For Ga3AsPN (Cm) we seek the biaxial strain in the (001) plane that brings its volume per atom to 17.29 Å³, allowing a tolerance of 0.04 Å³. The calculations are run with PBEsol in VASP 6.6.1. The calculations can be carried out only at the following settings: -2, -1, 0, +1 and +2 %.

We begin at 0 % and obtain 17.48 Å³.

As the current value is too high and stretching a crystal usually gives it more volume, the search moves to −2 %. This gives 17.07 Å³.

From a linear estimate, about −0.9 % should hit the target. The closest available setting is −1 %, and its result is 17.28 Å³.

This is within the tolerance, so the search stops here.